For Ti5Nb2NiSi8 (Pm), the biaxial strain in the (001) plane is varied until the mean nearest-neighbour distance comes within 0.002 Å of 2.450 Å, with each setting calculated in Quantum ESPRESSO 7.5 at the PBEsol level. The available settings are limited to -1, 0, +1 and +2 %, and no runs are possible at other values.

At 0 %, a value of 2.428 Å is obtained in the first run. Because stretching a crystal usually moves its atoms apart and the current value is too low, +2 % is chosen for the next run. It yields 2.449 Å. The target is thereby met within the tolerance, so no further runs are made.